The goal here is to find, among 11 crystals of space group R3m, one with an effective hole mass of 0.405 mₑ, within 0.040 mₑ. Candidates were calculated one after another with mBJ in VASP. Structures were relaxed with r2SCAN first, and the properties were then calculated on those fixed structures with a different method.

For reference, here is the minimum direct gap of every candidate, taken from previous calculations.

| candidate | minimum direct gap (eV) |
|---|---|
| KGeI3 | 1.289 |
| Mg2Zn2CdO5 | 1.980 |
| Na3SbSeS3 | 2.647 |
| Zn5Se2S3 | 2.962 |
| Zn3CdSeS3 | 2.993 |
| Mg4CdS5 | 3.639 |
| ZrSiC2 | 1.558 |
| NaGeI3 | 1.394 |
| RbGeI3 | 1.143 |
| Cd5Se4S | 1.948 |
| InCdAsS | 1.196 |

Among crystals of space group R3m, a larger minimum direct gap has mostly gone with a larger effective hole mass in earlier results, and the search uses this.

1. Starting with Na3SbSeS3, the calculated effective hole mass is 1.199 mₑ.
2. Too high, so we looked for a smaller minimum direct gap. The choice is RbGeI3, whose minimum direct gap is 1.143 eV, and the result is 0.164 mₑ.
3. The last two results, joined by a straight line, suggest a minimum direct gap of about 1.493 eV. The nearest candidate still available is ZrSiC2 at 1.558 eV. It gives 0.778 mₑ.
4. Drawing a straight line through the two most recent results gives a minimum direct gap of roughly 1.306 eV. Among those left, KGeI3 (1.289 eV) is nearest, and its result is 0.202 mₑ.
5. A linear estimate from the last two results points to a minimum direct gap near 1.384 eV. The closest remaining candidate is NaGeI3, at 1.394 eV, which yields 0.228 mₑ.

After five runs, the search stops without a match. Going by the results so far and the rule that guided the search, the crystal we want should have a minimum direct gap between 1.394 eV and 1.558 eV, but none of the candidates not yet computed falls in that range. The closest result came from NaGeI3, at 0.228 mₑ.